This study searches for the shear strain between [1-100] and [0001] that brings the mean nearest-neighbour distance of NbFe6Ge6 (P6/mmm) to 2.4975 Å, to within 0.0020 Å, using PBE calculations in VASP. Runs can be performed at 0, +1.5, +3 and +4.5 %, and at no settings in between.

Starting from 0 %, the first result is 2.5228 Å. The opening run sat at one end of the available settings, and the value it produced was too high. The remaining candidates all lie on one side, so +1.5 % comes next. Its result is 2.5101 Å. A linear estimate from the last two results places the target near +3.0 %, so the next run is at +3 %, the closest available setting. It yields 2.4978 Å. Since this falls within the tolerance, the search is finished.

The following table gathers every run from the preceding description, in chronological order.

```
strain (%)  mean nearest-neighbour distance (Å)
0                                        2.5228
1.5                                      2.5101
3                                        2.4978
```